Calculations with optB88-vdW in SIESTA 5.4.2 serve to find the biaxial strain in the (0001) plane that brings the effective hole mass of WMoS4 (P-6m2) to 0.766 mₑ, to within 0.005 mₑ. The calculations rest on structures relaxed earlier with rev-vdW-DF2. Calculations are available only at -0.8, 0, +0.8 and +1.6 %, so the answer must be chosen from these settings.

The first run, at 0 %, gives 0.728 mₑ.
With the value below the target and no slope available from one run, a second run is made at +1.6 %, giving 0.668 mₑ.
The last two points, joined by a straight line, meet the target at roughly −1.01 %. The closest available setting is −0.8 %, with a result of 0.766 mₑ.
This agrees with the target of 0.766 mₑ within the tolerance, so the search ends after three runs.

The table below lists all runs described above, in the order in which they were performed.

| strain (%) | hole mass (mₑ) |
|---|---|
| 0 | 0.728 |
| 1.6 | 0.668 |
| −0.8 | 0.766 |